The question addressed is which of 12 crystals that contain zirconium has an effective electron mass of 0.472 mₑ, within 0.020 mₑ. The effective electron mass is calculated one candidate at a time with PBEsol in SIESTA. Values of band gap from earlier calculations are given below for each candidate.

```
candidate     structure  band gap (eV)
ZrSiC2              R3m          0.948
Ba2CaZrHf2O9       Amm2          3.376
Zr4HfO10           R-3m          3.270
ZrGe2N4             R3m          0.880
Sr2ZrHfO6          I4/m          3.794
ZrPt2SnS8          C2/m          0.439
ZrGa2PbO6           R32          1.724
Zr2HfO6           P-3m1          3.330
Ba3Zr2HfO9       P4/mmm          3.130
PbZrO3             Amm2          2.535
PbZrO3             P4mm          2.160
ZrHfSiO6         P222_1          4.804
```

In choosing candidates, use is made of earlier results for crystals that contain zirconium, in which a larger effective electron mass was mostly found where the band gap was larger. A first calculation was made for ZrPt2SnS8, giving 0.351 mₑ. Since the result was too low, ZrSiC2 was chosen next for its larger band gap of 0.948 eV. A value of 0.477 mₑ was obtained. This is the crystal that was looked for, and no further candidates are examined. In total, two runs were required.